To find which of 10 point defects in crystals that contain sulfur reaches a change in volume per atom of 1.492 % to within 0.080 %, candidates were calculated in turn using CHGNet 0.3.0+D3(BJ) as implemented in the chgnet package. The candidates and their distance to the site's neighbours, as known from earlier calculations, are set out below.

| candidate | crystal structure | defect | mean distance to neighbours (Å) |
|---|---|---|---|
| WMoS4 | P-6m2 | 6.25% Cl | 2.4888 |
| ZrHfSe2S2 | P3m1 | Cl-doped, cell of 24 atoms | 2.6415 |
| Ga4Te3S | P3m1 | Pb-doped, −2% biaxial strain in the (0001) plane, cell of 32 atoms | 2.9419 |
| MoS2 | P6_3/mmc | 12.5% Cu | 2.4129 |
| SrSnS3 | Pnma | 12.5% In | 2.6287 |
| HfS3 | P2_1/m | I-doped, cell of 32 atoms | 2.9702 |
| Ga3InSe3S | P3m1 | Sn-doped, cell of 32 atoms | 2.6540 |
| Mo3TeSe4S | Cm | Sb-doped, cell of 27 atoms | 2.7357 |
| TiSnS4 | P-3m1 | 25% As | 2.5619 |
| CdS | wurtzite | 12.5% Sb | 2.6629 |

For point defects in crystals that contain sulfur, earlier calculations indicate that the change in volume per atom is mostly larger where the distance to the site's neighbours is larger. The search made use of this.

For Sb-doped Mo3TeSe4S, the first crystal calculated, the change in volume per atom is 0.302 %. This is too low, so a crystal with a larger distance to the site's neighbours is taken next: Pb-doped Ga4Te3S, with a distance to the site's neighbours of 2.9419 Å. It gives 1.467 %. Its result meets the target of 1.492 % within the tolerance, which identifies it as the crystal sought.